Target: a volume per atom of 21.608 Å³ for ZnCu2GeSe4 (I-42m), within 0.020 Å³. Calculations with PBEsol in VASP search over biaxial strain in the (001) plane. Available settings for runs: 0, +1, +2 and +3 %, and none in between.

Starting at 0 % gives 21.459 Å³.

It is known that stretching a crystal usually gives it more volume. With the current value too low, the next setting is +2 %, giving 21.757 Å³.

A straight line through the last two runs reaches the target at about +1.0 %. The nearest available setting, +1 %, gives 21.614 Å³.

That meets the target of 21.608 Å³ within tolerance. The search stops here, after three runs.